### Finding the share of Ti replaced by Nb that gives TiH2 (fluorite) a chosen Poisson's ratio

Calculations with PBEsol in Quantum ESPRESSO are used to find out at which share of Ti replaced by Nb the Poisson's ratio of TiH2 (fluorite) equals 0.4682, within 0.0080. Only the following settings are available for runs: 25, 50, 75 and 100 %.

A first calculation at 100 % yields 0.3112. An initial calculation at the limit of the range gave a value below the target. Only settings in one direction are therefore left, and 75 % follows with 0.3176.

The change was in the right direction but too small. Going further, to 25 %, we find 0.4716. Since this is within the tolerance, the search is finished after three runs.